The goal is a shortest interatomic distance of 3.357 Å for Lu (hcp), within 0.007 Å, by adjusting the pressure. The runs below were done with r2SCAN in the unnamed code. Runs can be set up at -2, -1, 0, 0.3, 0.7, 1.5, 3, 5, 7.5 and 10 GPa, but not at any setting other than these.

Starting at 0 GPa, the calculation gives 3.395 Å. So far the result is too high, and because pressure usually brings the atoms closer together, the search moves to 1.5 GPa. That run gives 3.359 Å. That is within tolerance of the target, so the search stops here.